# Finding the strain along [010] under uniaxial stress that gives MgZnSi2N4 (Pc) a set volume per atom

We want the strain along [010] under uniaxial stress at which the volume per atom of MgZnSi2N4 (Pc) reaches 10.53 Å³, within 0.01 Å³. PBEsol calculations in VASP 6.6.1 answer this. The runs exist for -1.2, 0, +1.2 and +2.4 %, and for no other settings.

We begin with +2.4 %. This gives 10.59 Å³. Here stretching a crystal usually gives it more volume. Our result is too high, so +1.2 % is the sensible next step. It yields 10.53 Å³. The search ends here. +1.2 % gives 10.53 Å³, which meets the target of 10.53 Å³.